**Matching a target formation energy within a set of crystals of space group P2/c**

Target: a formation energy of -2.24 eV/atom, within 0.10 eV/atom, among 13 crystals of space group P2/c. Each candidate is calculated in turn with SevenNet-0 in SevenNet 0.13.0.

Known volume per atom of the candidates, from previous calculations:

```
candidate   volume per atom (Å³)
NbGaO4                     11.04
Na3BiO4                    13.65
CaCuAuSn2                  23.37
ZrTiSi4                    15.36
TiSiGe                     15.18
ZrNbSi4                    15.74
HfTiSi4                    15.12
ZrHfSi4                    16.35
HfTiO4                     13.00
TaAlO4                     10.32
Co4PdPt2Ir                 13.39
ScNbO4                     12.08
LuTaO4                     12.63
```

The choice was guided by earlier results for crystals of space group P2/c: where the volume per atom is larger, the formation energy is mostly higher as well. First candidate: ZrNbSi4. Result: -0.55 eV/atom. To bring the result down, NbGaO4 is calculated next, with a smaller volume per atom of 11.04 Å³. It gives -2.28 eV/atom. This crystal is the one sought, and the search ends.